To find a crystal among 13 crystals of three elements with a maximum zone-centre phonon frequency without LO shift of 288.81 cm⁻¹ to within 30.00 cm⁻¹, sequential PET-MAD-S 1.6 calculations were carried out in UPET 0.3.1.

The mean nearest-neighbour distance of each candidate, known from earlier calculations, is listed below.

| candidate | structure | mean nearest-neighbour distance (Å) |
|---|---|---|
| Nb2BP | P6_3/mmc | 2.356 |
| InCu2Sb | P-6m2 | 2.596 |
| Al2CuRh | C2/m | 2.556 |
| TaNbGe4 | F222 | 2.638 |
| Zn4Te3Se | I-42m | 2.542 |
| WSnO5 | Pmn2_1 | 1.873 |
| CaHgCl3 | R3c | 2.777 |
| ScGa2Au | Heusler | 2.818 |
| Si2Ge3Pb5 | Cm | 2.631 |
| HfMo2N3 | Cm | 2.174 |
| ZrGa3Ir4 | Im-3m | 2.691 |
| HfTiSi | P6_3/mmc | 2.683 |
| LiZnC12 | P6/mmm | 1.668 |

Candidates were chosen according to earlier findings for crystals of three elements, in which a larger mean nearest-neighbour distance mostly accompanied a lower maximum zone-centre phonon frequency without LO shift. We began with ScGa2Au, which gave 212.47 cm⁻¹. This result was too low, so a crystal with a smaller mean nearest-neighbour distance was taken next: ZrGa3Ir4, with 2.691 Å, gave 250.75 cm⁻¹. A straight line through the last two results placed the target at a mean nearest-neighbour distance of about 2.565 Å. Of the remaining candidates, Al2CuRh came closest, with 2.556 Å, and gave 379.53 cm⁻¹. From a straight line through the two latest results, the target was expected near a mean nearest-neighbour distance of 2.651 Å. We therefore calculated TaNbGe4, with 2.638 Å, and obtained 269.89 cm⁻¹. This crystal was accordingly the one sought, and no further candidates were examined after four runs.